Which of 9 crystals of space group Pmmm has a mean nearest-neighbour distance of 2.5736 Å, within 0.0300 Å? The mean nearest-neighbour distance is calculated with MACE-MPA-0 in MACE 0.3.16, one candidate at a time.

Each candidate comes with a known mean atomic mass:

| candidate | mean atomic mass (u) |
|---|---|
| Ti4Al3Ga | 42.8 |
| Co2Ni3Pt3 | 109.9 |
| BaSrZrTiO6 | 46.0 |
| MnFe2Co2Ni7 | 57.9 |
| HfTi3C2N2 | 46.8 |
| Ba2LaAg3O7 | 65.3 |
| Si3SnO8 | 27.6 |
| Si2GeSnO8 | 31.3 |
| MgAgHBr2 | 58.6 |

Earlier results for crystals of space group Pmmm show that those with a higher mean atomic mass mostly have a larger mean nearest-neighbour distance, and this guides the choice.

1. First up is HfTi3C2N2, with a result of 2.1574 Å.
2. Too low, so the search moves to a higher mean atomic mass. Ba2LaAg3O7, at 65.3 u, gives 2.2463 Å.
3. That is too low, so a crystal with a higher mean atomic mass comes next: Co2Ni3Pt3, with 109.9 u. It gives 2.5878 Å.

It is therefore the crystal that was sought, and no further candidates need checking.